The question here is at which biaxial strain in the (110) plane the volume per atom of Cr3Si (Pm-3n) reaches 11.823 Å³, within 0.030 Å³, and we answer it with PET-OMat-S calculations in UPET. We're limited here, because the only settings available for a run are -2, -1, 0, +1 and +2 %.

We start at -2 %, which gives 11.194 Å³. What we have so far is too low. Physics helps here: stretching a crystal usually gives it more volume. Following that, the next setting is -1 %, and it gives 11.344 Å³. Drawing a straight line through the last two points puts the target near +2.2 %, so we go to +2 %, the closest available setting, and get 11.818 Å³. So we have hit the target of 11.823 Å³ within the tolerance, and it took three runs in total.